This section follows a search for the pressure at which the mean nearest-neighbour distance of HfSn3O6 (P4/mmm) equals 2.2098 Å within 0.0010 Å, using MACE-MPA-0 in MACE 0.3.16. It is worth keeping in mind that the runs are limited to a fixed set of settings, namely 0, 2, 4 and 6 GPa.

The search begins at 0 GPa, where the value is 2.2191 Å. Our current result is too high. We know from physics that pressure usually brings the atoms closer together. This points to 4 GPa as the next setting, and the calculation gives 2.2017 Å.

A linear estimate based on the last two runs places the target at roughly 2.1 GPa. At 2 GPa, the closest setting we can use, the result is 2.2101 Å. This agrees with the target within the tolerance, which concludes the search.